Among 12 crystals that contain gallium, one with a band gap of 2.46 eV (tolerance 0.20 eV) is sought. Candidates are calculated one after the other with HSE06 in VASP. The crystal structures used here had been relaxed beforehand with PBE.

Each candidate's mean atomic mass, which is known beforehand, is given below.

| candidate | structure | mean atomic mass (u) |
|---|---|---|
| AlGa2Sb3 | P3m1 | 88.6 |
| Sc3GaIn2N6 | R3 | 43.2 |
| ScAl2GaO6 | R3 | 26.5 |
| Sc3GaN4 | Cmmm | 32.6 |
| Al3Ga3Sb4As2 | Pm | 77.2 |
| NaGaSi2O6 | C2/c | 24.5 |
| ScAlGaInO6 | R3 | 35.2 |
| Ga3SbAsP | P3m1 | 72.8 |
| Ga2In2AsP3 | R3m | 67.1 |
| GaCuSn2O6 | R3 | 46.7 |
| Sc2AlGaN4 | Pmm2 | 30.3 |
| GaAlSb2 | F-43m | 85.1 |

Since earlier results for crystals that contain gallium show that a higher mean atomic mass mostly goes with a smaller band gap, the mean atomic mass serves as a guide in this search.

1. For AlGa2Sb3, the first crystal calculated, the result is 0.83 eV.
2. The result lies below the target. We therefore move to a lower mean atomic mass and calculate Ga3SbAsP (72.8 u), which yields 0.20 eV.
3. The step to Ga3SbAsP increased the distance to the target. Clearly the mean atomic mass does not account for everything, so we continue. To bring the value up, we go to a lower mean atomic mass. The candidate GaCuSn2O6, at 46.7 u, gives 0.00 eV.
4. The result for GaCuSn2O6 moved away from the target, against the rule of thumb. The mean atomic mass is evidently not all that counts, and the search continues. To bring the value up, we go to a lower mean atomic mass. The candidate NaGaSi2O6, at 24.5 u, gives 6.04 eV.
5. From a linear estimate through the last two results, the target lies near a mean atomic mass of 37.7 u. The closest remaining candidate is ScAlGaInO6, at 35.2 u, which gives 4.73 eV.
6. To bring the value down, we go to a higher mean atomic mass. The candidate Sc3GaIn2N6, at 43.2 u, gives 2.60 eV.

This crystal therefore meets the requirement, which completes the search.